### Which of the crystals of space group Cm has the wanted minimum direct gap

The aim is to find, among 10 crystals of space group Cm, a crystal whose minimum direct gap is 0.532 eV, to within 0.090 eV. Candidates are calculated one after the other using PBEsol in the unnamed code.

Earlier calculations already give the formation energy for every candidate, as listed here.

```
candidate     formation energy (eV/atom)
Al6SbAsP4                         −0.453
HfSnS4                            −0.814
Zn4Se3S                           −0.698
Mg5Se2S3                          −1.334
Y3Al2GaIn2N8                      −0.841
Cs4P2S5                           −0.914
AlGaInSb3                         −0.099
ScGe2SbTe5                        −0.367
Al4AsP3                           −0.539
Sc2AlGaSiO8                       −2.855
```

The choice here is guided by earlier results for crystals of space group Cm, where a higher formation energy has mostly come with a smaller minimum direct gap.

Starting with Mg5Se2S3, the calculation gives 2.748 eV. Too high. Moving to a higher formation energy, the next choice is AlGaInSb3 (−0.099 eV/atom), which yields 0.269 eV. From a straight line through the last two points, the target corresponds to a formation energy of roughly −0.230 eV/atom. Among the remaining crystals, ScGe2SbTe5 with −0.367 eV/atom comes closest. It gives 0.557 eV. That matches 0.532 eV within the tolerance, so this crystal is the one sought, found after three runs.